Share of In replaced by Al that gives InCuO2 (R-3m) the wanted lattice parameter a

For InCuO2 (R-3m), the lattice parameter a depends on the share of In replaced by Al. This search finds the share of In replaced by Al that gives a lattice parameter a of 3.32 Å, within 0.02 Å. The calculations are done with r2SCAN in the unnamed code. Only the settings 0, 33.3, 66.7 and 100 % are available for runs.

The search starts at 33.3 %. The result is 3.16 Å.

Since the value is too low, the setting has to change. Which way to change it is unknown after one run. The run at 100 % gives 2.84 Å.

The change moved the value away from the target. The next run therefore goes the other way, to 0 %. It gives 3.31 Å.

This value, 3.31 Å at 0 %, lies within the tolerance. The search is complete after three runs.